Which of 8 crystals of space group I-4 has a minimum direct gap of 1.163 eV, within 0.200 eV? The minimum direct gap is calculated for one candidate at a time, with LDA in Quantum ESPRESSO.

For each candidate, the mean nearest-neighbour distance had already been calculated. These values are collected in the table below.

```
candidate  mean nearest-neighbour distance (Å)
HgAl2Se4                                  2.42
Hf2SiGeO8                                 1.77
HfSi5N8                                   1.74
Ga2CdS4                                   2.30
AlPO4                                     1.56
Hf5SiN8                                   1.92
In2CdSe4                                  2.58
In2CdTe4                                  2.78
```

For crystals of space group I-4, earlier results indicate that the minimum direct gap mostly falls as the mean nearest-neighbour distance rises. Candidates were therefore chosen on this basis. The first candidate is HfSi5N8, and its minimum direct gap comes out as 3.513 eV. A crystal with a larger mean nearest-neighbour distance is required, as the last value is too high. HgAl2Se4, whose mean nearest-neighbour distance is 2.42 Å, yields 1.421 eV. A straight line through the last two results puts the target at a mean nearest-neighbour distance of about 2.50 Å. Of the remaining candidates, In2CdSe4 comes closest (2.58 Å), and it gives 0.712 eV. The search was stopped after three runs. A mean nearest-neighbour distance between 2.42 Å and 2.58 Å is expected for the wanted crystal, as inferred from the results collected and from the rule followed in the search. None of the candidates left untried lies in that interval. Of the crystals computed, HgAl2Se4 came closest, with 1.421 eV.